**Screening crystals that contain copper for a crystal with a given band gap**

We screen 11 crystals that contain copper for a band gap of 1.09 eV, allowing 0.05 eV, with sequential WC calculations in Quantum ESPRESSO. Before computing these values, we optimize the structures with HSE06. We list the known mean atomic mass of the candidates below.

| candidate | structure | mean atomic mass (u) |
|---|---|---|
| ScCuS2 | I-42d | 43.16 |
| ZnCuAgSiS4 | I-4 | 49.14 |
| CuAgHgSiS4 | I-4 | 66.04 |
| ZnCuAgSnS4 | I-4 | 60.47 |
| Cu2ZnSnS4 | I-4 | 54.93 |
| AlCuTe2 | I-42d | 86.43 |
| CuInS2 | I-42d | 60.62 |
| CuAgHgSiTe4 | I-4 | 113.81 |
| GaCuS2 | I-42d | 49.35 |
| Zn2InCuS4 | I-42m | 54.67 |
| MgCuAgSiS4 | I-4 | 44.01 |

The choice of candidates follows a trend seen in earlier results for crystals that contain copper. In these, a higher mean atomic mass usually comes with a smaller band gap.

For GaCuS2, the first candidate, the calculation gives 0.72 eV.

This is too low, so we turn to a crystal with a lower mean atomic mass: ScCuS2, with a mean atomic mass of 43.16 u, gives 1.13 eV.

This crystal fulfils the criterion, which concludes the search.